## CaF2 (fluorite): maximum zone-centre phonon frequency without LO shift as controlled by biaxial strain in the (001) plane

Target: a maximum zone-centre phonon frequency without LO shift of 338 cm⁻¹ ± 2 cm⁻¹ for CaF2 (fluorite). The setting varied is biaxial strain in the (001) plane, and each run is a PBEsol calculation in GPAW. The available settings are limited to -3, -2, -1 and 0 %.

A first calculation at 0 % returns 319 cm⁻¹.

An undershoot at the very first run, which used the outermost setting, leaves a single direction open. Moving one step in that direction, to -2 %, gives 343 cm⁻¹.

The target falls between -2 % and 0 %. A run at -1 %, within that range, returns 332 cm⁻¹.

The search closes with no setting found. -2 % gives the closest result, 343 cm⁻¹, and is one of the two neighbouring settings -2 % and -1 % whose results bracket 338 cm⁻¹. Joining those results with a straight line gives about -1.5 % for the target.